The task is to find, among 14 crystals of space group Cmmm, one with a formation energy of -3.230 eV/atom, within 0.100 eV/atom. Candidates are calculated one by one with MACE-MPA-0 in MACE. The table lists the mean nearest-neighbour distance of each candidate. The values come from earlier calculations.

```
candidate     mean nearest-neighbour distance (Å)
NiCu                                         2.46
La2YAl3O9                                    2.04
NaSrSn2O6                                    2.17
Mg7ZnSe8                                     2.73
ScNi2Pt3                                     2.59
V4AlGaB4                                     2.05
HfSiO4                                       1.85
ScNi4Pt                                      2.47
ZrHf2GeO8                                    2.01
TaAlCo                                       2.66
GeSn3O8                                      1.99
MnFePdPt                                     2.63
Ba2SrZrTi2O9                                 2.17
ZrTi3O8                                      1.98
```

The choice rests on earlier results for crystals of space group Cmmm. In these, the mean nearest-neighbour distance and the formation energy mostly rise together. The search begins with V4AlGaB4, whose formation energy is -0.617 eV/atom. Too high. Next comes a crystal with a smaller mean nearest-neighbour distance, ZrTi3O8 (1.98 Å). Result: -3.232 eV/atom. The result is within the tolerance. The search ends with this crystal.